# Finding the biaxial strain in the (100) plane that gives PdSn (Pnma) a chosen mean nearest-neighbour distance

The mean nearest-neighbour distance of PdSn (Pnma) depends on the biaxial strain in the (100) plane. We look for the biaxial strain in the (100) plane that gives 2.712 Å, within 0.001 Å. For this we run PET-OMat-S calculations in UPET. Only a fixed set of settings is available. These are -2, -1, 0, +1 and +2 %.

A first run at 0 % gives 2.707 Å. The result is below the target. We do not yet know the direction. A second run at +2 % gives 2.703 Å. By a straight line through the last two points, the target lies at about -2.5 %. We run at -2 %, the nearest setting. This gives 2.718 Å. One result at -2 % and one at 0 % enclose the target. The next setting, -1 %, lies between them. It gives 2.712 Å. The search ends here. At -1 % the value is 2.712 Å, which meets the target of 2.712 Å. It took four runs.